**Picking from crystals that contain nickel by degree of spin polarisation near the Fermi level**

Target degree of spin polarisation near the Fermi level: 33 %, within 2 %. Candidates: 8 crystals that contain nickel. Calculated one by one, PBEsol, Elk. Structures were relaxed beforehand with a different method, PBE.

Mean atomic mass is already known for every candidate. Listed below.

| candidate | mean atomic mass (u) |
|---|---|
| MnNi (CsCl type) | 56.82 |
| MnNi3 (Cu3Au type) | 57.75 |
| NiMoSi (half-Heusler) | 60.91 |
| MnNiBi2 (P-3m1) | 132.90 |
| VNiSi (half-Heusler) | 45.91 |
| MnInNi2 (Heusler) | 71.79 |
| FeNi (CsCl type) | 57.27 |
| AlNi3 (Cu3Au type) | 50.77 |

Earlier results on crystals that contain nickel: as the mean atomic mass rises, the degree of spin polarisation near the Fermi level mostly falls. A higher mean atomic mass usually means a lower degree of spin polarisation near the Fermi level. This guides which candidate to try.

Run 1 is MnNiBi2. Its degree of spin polarisation near the Fermi level comes out at 30 %. This is below the target, so a crystal with a lower mean atomic mass is next: MnInNi2, with 71.79 u. It gives 34 %. The crystal we looked for is found. The search ends.